## Which of the crystals of space group Pm comes closest to a target maximum zone-centre phonon frequency without LO shift

To find a crystal among 14 crystals of space group Pm with a maximum zone-centre phonon frequency without LO shift of 463.3 cm⁻¹ (within 20.0 cm⁻¹), I calculated candidates one at a time using PET-OMat-S in UPET.

The table below lists the volume per atom of each candidate, as known from earlier calculations.

| candidate | volume per atom (Å³) |
|---|---|
| CdHg5S6 | 26.830 |
| Ta3CrCN3 | 10.398 |
| Nb3Si5Ge4C4 | 14.228 |
| Cd3Pd3Sb2 | 20.396 |
| Ni3RuSi4 | 12.543 |
| Mn3ZnSe3S | 24.500 |
| Pd3IrSi4 | 14.915 |
| Ni4Si3Ge | 12.498 |
| ZrV3Si4 | 14.388 |
| Pt3IrSi4 | 15.067 |
| Hf2SiSnO8 | 11.481 |
| Al4SbAs2P | 24.336 |
| Ni3IrSi4 | 12.842 |
| Fe3CoSe2S2 | 13.477 |

Earlier results for crystals of space group Pm show that those with a larger volume per atom mostly have a lower maximum zone-centre phonon frequency without LO shift, which helps guide the choice. For Nb3Si5Ge4C4, the first candidate, the calculation gives 877.8 cm⁻¹. With the last result too high, Mn3ZnSe3S follows (volume per atom 24.500 Å³, which is larger), and it gives 270.1 cm⁻¹. The last two results, joined by a straight line, reach the target at a volume per atom of about 21.234 Å³. So next is Cd3Pd3Sb2, with 20.396 Å³, giving 173.4 cm⁻¹. That moved away from the target for Cd3Pd3Sb2, so the rule based on volume per atom clearly has limits. With the last result too low, ZrV3Si4 follows (volume per atom 14.388 Å³, which is smaller), and it gives 457.5 cm⁻¹. It falls within the tolerance, so the crystal has been found.